### Biaxial strain in the (0001) plane as a control on the Fermi velocity of Ti2SiPb (P-6m2)

We search for the biaxial strain in the (0001) plane that brings the Fermi velocity of Ti2SiPb (P-6m2) to 2.63 ×10⁵ m/s, with a tolerance of 0.01 ×10⁵ m/s. Each run uses PBE in CP2K 2026.2. The choice of settings is limited to -1.5, -1, -0.5 and 0 %.

Starting at 0 % gives 2.79 ×10⁵ m/s. The first result, taken at an end of the range, was too high. This leaves only one direction open. Running with -0.5 % gives 2.72 ×10⁵ m/s.

From the last two runs, a linear estimate gives roughly -1.14 %. The nearest setting is -1 %, with a result of 2.63 ×10⁵ m/s. This falls within the tolerance. The search is complete after three runs.